Which crystal, of 10 crystals of three elements, reaches a degree of spin polarisation near the Fermi level of 17 %, within 2 %? Candidates are calculated singly with v2-sregTM in VASP. The crystal structures were relaxed beforehand with PBEsol.

Known mean atomic mass of the candidates:

| candidate | mean atomic mass (u) |
|---|---|
| Al2Fe4Co (R-3m) | 48 |
| MnCoGe (P6_3/mmc) | 62 |
| MnAlCo2 (Heusler) | 50 |
| MnPtGe (P6_3/mmc) | 108 |
| SrNiO2 (P4/mmm) | 45 |
| Fe2SiGe (P2_1) | 53 |
| Fe6PtGe (P4/mmm) | 75 |
| SrCrO2 (P4/mmm) | 43 |
| Mn2SiGe (P2_1) | 53 |
| Fe6CoGe (P4/mmm) | 58 |

Earlier results for crystals of three elements show that those with a higher mean atomic mass mostly have a lower degree of spin polarisation near the Fermi level. This guides the choice of candidate.

First: SrNiO2. Result: 54 %.

Above the target. Fe6PtGe has a higher mean atomic mass, 75 u, and gives 15 %.

A match. Search finished after two runs.